We search 12 crystals of space group R3m for one with a transverse speed of sound of 1.4 km/s to within 0.1 km/s. Candidates are calculated one after another using PET-OMAD-S in UPET. The mean nearest-neighbour distance of each candidate is known from earlier calculations and is listed in the following table.

```
candidate    mean nearest-neighbour distance (Å)
AlIn4As5                                   2.579
MoSiC2                                     1.921
Zn5Te2Se3                                  2.475
Li4Ag2PbBi                                 2.868
AlGa2In2Sb5                                2.686
Tl3SbSe3                                   2.817
Si7Ge                                      2.355
In4SbAs2P                                  2.628
TaSiC2                                     1.958
YSc2Ga2N5                                  2.207
Sc2Al2GaN5                                 1.944
ZnCd3Te3Se                                 2.614
```

In crystals of space group R3m, as earlier results show, those with a larger mean nearest-neighbour distance mostly have a lower transverse speed of sound. The search is directed accordingly. For In4SbAs2P, the first candidate, the transverse speed of sound comes out as 2.1 km/s. Since the result is too high, the next candidate should have a larger mean nearest-neighbour distance. We choose Li4Ag2PbBi, with 2.868 Å, and obtain 1.4 km/s. This crystal matches the target of 1.4 km/s within the tolerance and is the one that was looked for.